We are given 11 crystals of four elements and need one with a mean nearest-neighbour distance of 2.3146 Å, to within 0.0300 Å. Candidates are calculated one by one using PET-OMat-S in UPET 0.3.1. The mean atomic mass of each candidate is already known and listed below.

```
candidate    structure  mean atomic mass (u)
SiGe3PbC5          R3m                    51
Pt2Ir2SiGe3         Pm                   128
Be3InAs2P        P-6m2                    46
ZrHfPd2Sn2       P-4m2                   120
Pd4Ge2SnPb          Pm                   112
Ta2Al4CuPt        Cmmm                    91
Hf2Sn2PI          P4mm                   125
Ni2Ir2Si3Ge         Pm                    82
Sn2PbSe2S        P-3m1                   106
TiNiBi2Te6          R3                   129
BaSr2Fe3O9       P-3m1                    42
```

To guide the choice, we use a trend from earlier results for crystals of four elements: those with a higher mean atomic mass mostly have a larger mean nearest-neighbour distance.

1. We begin with Pt2Ir2SiGe3 and obtain 2.4752 Å.
2. Too high, then. Next is Sn2PbSe2S, whose mean atomic mass of 106 u is lower, and it yields 2.9957 Å.
3. Here the rule of thumb fails: Sn2PbSe2S lies further from the target, so more than mean atomic mass matters. The search proceeds. To bring the result down, the search picks a crystal with a lower mean atomic mass: Be3InAs2P (46 u). It gives 2.3213 Å.

This is the crystal we were looking for, so the search ends.